Search over biaxial strain in the (100) plane for the target density of LaMnSi2 (Cmcm)

At which biaxial strain in the (100) plane does the density of LaMnSi2 (Cmcm) come to 5.442 g/cm³, within 0.010 g/cm³? Calculations with SevenNet-l3i5 in SevenNet 0.13.0 answer this. The set of permitted settings is 0, +1.2, +2.4 and +3.6 %. Runs outside this set are not possible.

A first calculation at 0 % returns 5.590 g/cm³.
Value so far: too high. Known behaviour: stretching a crystal usually lowers its density. Next setting: +2.4 %, result 5.443 g/cm³.
This is within tolerance of the target, and the search ends.